### Screening crystals of four elements for a chosen minimum direct gap

Which of these 11 crystals of four elements has a minimum direct gap of 1.80 eV? We accept anything within 0.20 eV and check candidates one by one with LAK calculations in VASP. These calculations use structures that were relaxed with a different method, r2SCAN.

Here is the mean atomic mass of each candidate, known before the search starts.

| candidate | structure | mean atomic mass (u) |
|---|---|---|
| BaSrPt2O6 | P-6m2 | 71.1 |
| Na2ZnSiO4 | C222_1 | 25.4 |
| ZrHf2TiO8 | Cmmm | 52.0 |
| Sr2Ca2As2O | Cmm2 | 60.2 |
| AlGa3Sb2As2 | Cmm2 | 78.7 |
| Sc2AlGa2N5 | R3m | 32.6 |
| ZrHfSi2O8 | P2 | 37.8 |
| Si3Ge2SnC2 | Pm | 46.5 |
| Na3LiZn2S4 | Imm2 | 33.5 |
| SnPbTeSe | P4/nmm | 133.1 |
| Mg4Si3GeN8 | P1 | 22.9 |

For crystals of four elements, earlier results suggest that a higher mean atomic mass mostly goes with a smaller minimum direct gap. That tells us which candidate to try.

1. The first candidate is AlGa3Sb2As2, which gives 0.80 eV.
2. With the value below the target, Sr2Ca2As2O is tried next for its lower mean atomic mass of 60.2 u. The result is 1.87 eV.

That settles it: this is the crystal we were looking for, found after two runs.